### Searching films with (11-20) faces for a target electron affinity

We searched 12 films with (11-20) faces for one with an electron affinity of 4.551 eV, within 0.090 eV. Each candidate was calculated in turn with PBEsol in SIESTA 5.4.2. Structural relaxation had been done with LDA before these calculations. We list below the band gap of each candidate. The values come from earlier calculations.

| candidate | crystal structure | film | band gap (eV) |
|---|---|---|---|
| In4As3N(11-20) | R3m | 4.1 Å | 1.70 |
| GaInSbAs(11-20) | P3m1 | 4.3 Å | 1.46 |
| Y2Ga5In3N10(11-20) | – | 8 Å, Y at the surface | 1.38 |
| Al2Ga5In3N10(11-20) | – | 8 Å, Al at the surface | 1.17 |
| CdHgTeSe(11-20) | P3m1 | 4.4 Å | 2.17 |
| ScInO3(11-20) | R-3 | 10.7 Å | 2.38 |
| GaAuTe2(11-20) | P3m1 | 6.6 Å | 0.38 |
| GaP(11-20) | wurtzite | 7.6 Å | 1.71 |
| NaNbO3(11-20) | R3c | 5.4 Å | 3.32 |
| In3AsP2(11-20) | P3m1 | 8.3 Å | 1.24 |
| LiNbO3(11-20) | R3c | 5.1 Å | 3.51 |
| Sc2Ga5In3N10(11-20) | – | 8 Å, Sc at the surface | 1.57 |

We guided the choice by a trend seen in earlier results for films with (11-20) faces. Those with a larger band gap mostly show a smaller electron affinity.

The first candidate is CdHgTeSe(11-20). Its electron affinity is 3.251 eV. To raise the result, we chose GaAuTe2(11-20), whose band gap is smaller (0.38 eV). This gives 4.602 eV. The result is within the tolerance, so the search ends with this crystal after two runs.